Aim: find the share of V replaced by Ti at which VO2 (P4_2/mnm) has a lattice parameter a of 4.596 Å, within 0.003 Å, using PBEsol in VASP. The only available settings are 0, 25, 50, 75 and 100 %.

Starting at 25 % gives 4.553 Å. The result is too low. To find the direction, a second run is made at 50 %, which gives 4.556 Å.

The last step went the right way but not far enough, so the next run goes further, to 75 %: 4.579 Å. The linear estimate from the last two runs is about 93 %, so the next run is at 100 %, the nearest setting: 4.595 Å. The result is within tolerance, which ends the search after four runs.